**Adjusting the pressure to set the volume per atom of Li2SbH2Cl (Pm)**

The question here is which pressure brings the volume per atom of Li2SbH2Cl (Pm) to 14.0 Å³ within 0.3 Å³, and we address it with PET-OMat-S in UPET 0.3.1. Because the runs could be performed only at 0, 2.5, 5 and 7.5 GPa, the search for the wanted value is restricted to these settings.

The first run, at 0 GPa, gives 19.1 Å³. The value so far was too high. Because pressure lowers the volume per atom, the next run used 2.5 GPa, which gave 16.3 Å³. The straight line through the two latest points crosses the target at about 4.6 GPa, and the nearest available setting, 5 GPa, yields 14.2 Å³. This meets the target of 14.0 Å³ within the tolerance, and the search stops.